**Na4ZnCdS4 (I222) and the thickness of a film with (001) faces needed for a target band gap**

We look for the thickness of a film with (001) faces that brings the band gap of Na4ZnCdS4 (I222) to 3.116 eV, within 0.005 eV, using HSE06@PBE calculations in GPAW. A prior relaxation with r2SCAN fixes the crystal structures used here. Only the settings 5.4, 10.9, 16.3 and 21.8 Å are available for calculation.

Starting at 10.9 Å, we get 3.141 eV. This exceeds the target. A second setting, 21.8 Å, tells us more: it gives 3.096 eV. The target lies between the results at 10.9 Å and 21.8 Å, so we try 16.3 Å in between. It gives 3.119 eV. This one is within the tolerance, and the search finishes.

For reference, the table gathers all of these runs in the order they happened.

```
thickness (Å)  band gap (eV)
10.9                   3.141
21.8                   3.096
16.3                   3.119
```